Which pressure gives In2TeSe (R3m) the wanted volume per atom

For In2TeSe (R3m), the pressure is changed until the volume per atom comes to 30.1 Å³, within 0.3 Å³. Method: PBE+D3(BJ). Program: Quantum ESPRESSO 7.5. Runs are available only at 0, 2, 4 and 8 GPa.

The search starts at 0 GPa. The result is 32.0 Å³. The value so far is too high. Since pressure lowers the volume per atom, the next setting is 2 GPa. It gives 30.0 Å³. That is close enough to 30.1 Å³. Search done after two runs. By interpolation between runs, the setting for exactly 30.1 Å³ is about 1.90 GPa.